Searching crystals that contain arsenic for a given transverse speed of sound

The search covers 9 crystals that contain arsenic. For each candidate, VASP 6.6.1 calculates the transverse speed of sound with LAK. The target is 2.4 km/s, with a tolerance of 0.1 km/s. For all candidates, the mean atomic mass is known in advance. It is listed in the following table.

| candidate | structure | mean atomic mass (u) |
|---|---|---|
| Al4AsP3 | P-43m | 34 |
| Al3Sb2As | P3m1 | 67 |
| Mg3As2 | P-3m1 | 45 |
| BAs | zinc blende | 43 |
| Al3As2P | I-4m2 | 44 |
| InAs | zinc blende | 95 |
| Al4As3P | P-43m | 45 |
| AlInAs2 | P-4m2 | 73 |
| Al2InAsP2 | P3m1 | 51 |

Earlier results for crystals that contain arsenic show that those with a higher mean atomic mass mostly have a lower transverse speed of sound. This guides the choice of candidates.

Al4AsP3 is calculated first. It gives 4.5 km/s. The target is lower than this result. The next choice is AlInAs2, whose mean atomic mass is higher, at 73 u. It gives 2.9 km/s. Since the value is too high, the next crystal needs a higher mean atomic mass. InAs has a mean atomic mass of 95 u. Its calculated value is 2.2 km/s. No crystal meeting the target of 2.4 km/s was found. The search rule and the computed results narrow the mean atomic mass to the range from 73 u to 95 u. None of the candidates not yet computed lies within that range. The closest computed value was 2.2 km/s, for InAs.